Which of 11 films with (10-11) faces has a surface energy of 2.092 J/m², within 0.070 J/m²? The surface energy is calculated with PET-OMat-S in UPET 0.3.1, one candidate at a time. The mean nearest-neighbour distance of each candidate is known from earlier calculations and is listed below.

| candidate | crystal structure | film | mean nearest-neighbour distance (Å) |
|---|---|---|---|
| K3P(10-11) | P6_3/mmc | 8.9 Å | 3.325 |
| SrZn2Sb2(10-11) | P-3m1 | 13.8 Å | 2.821 |
| AlGaFe3(10-11) | R-3m | 8.3 Å | 2.443 |
| Rh(10-11) | hcp | 12.3 Å | 2.670 |
| TiCo6Ge6(10-11) | P6/mmm | 3.8 Å | 2.319 |
| Bi(10-11) | R-3m | 15.1 Å | 3.112 |
| CaAl2Ge2(10-11) | P-3m1 | 6.5 Å | 2.599 |
| MgZn2N2(10-11) | P-3m1 | 5.1 Å | 2.086 |
| NiTe2(10-11) | CdI2 type | 11.1 Å | 2.544 |
| Sn4As3(10-11) | R-3m | 3.6 Å | 2.693 |
| Mo2N(10-11) | R-3m | 9.8 Å | 2.098 |

Earlier results for films with (10-11) faces show that those with a larger mean nearest-neighbour distance mostly have a lower surface energy. This guides the choice. The first candidate is Bi(10-11). Its surface energy comes out as 0.289 J/m². To raise the value, a candidate with a smaller mean nearest-neighbour distance is taken: Mo2N(10-11), at 2.098 Å. The result is 2.095 J/m². This crystal is the one sought, and the search ends.